Finding a crystal with a chosen formation energy among crystals that contain niobium

Among 9 crystals that contain niobium, one is sought whose formation energy is −0.820 eV/atom within 0.020 eV/atom. Calculations with r2SCAN+D3(BJ) in GPAW 26.7.0 are run on one candidate after another. We have the mean nearest-neighbour distance for all candidates from earlier calculations. They are listed here.

| candidate | structure | mean nearest-neighbour distance (Å) |
|---|---|---|
| TaNb2ReS8 | P2/m | 2.4376 |
| Nb2WS6 | P-6m2 | 2.4460 |
| NbW3Se8 | Pmm2 | 2.5349 |
| NbWMo2Se8 | Pmm2 | 2.5347 |
| Nb2TeSe2S | P3m1 | 2.5866 |
| NbBr4 | C2/m | 2.5338 |
| NbAuSe2O7 | Cmcm | 1.8168 |
| NbSnSe2S2 | P3m1 | 2.5920 |
| TaNbS4 | P-3m1 | 2.4686 |

We can use a trend seen before in crystals that contain niobium: a larger mean nearest-neighbour distance mostly comes with a higher formation energy. It points to the next candidate.

First up is NbBr4, with a formation energy of −1.289 eV/atom. That is below the target. A crystal with a larger mean nearest-neighbour distance should help, so NbSnSe2S2 (2.5920 Å) is next, giving −0.637 eV/atom. The linear estimate is a mean nearest-neighbour distance of about 2.5757 Å. Nb2TeSe2S, whose mean nearest-neighbour distance is 2.5866 Å, comes nearest and gives −0.934 eV/atom. The search stops here without a match. Going by the results so far and the rule behind the search, the crystal we want should have a mean nearest-neighbour distance between 2.5866 Å and 2.5920 Å, but none of the untried candidates falls in that range. The closest result was for Nb2TeSe2S, at −0.934 eV/atom.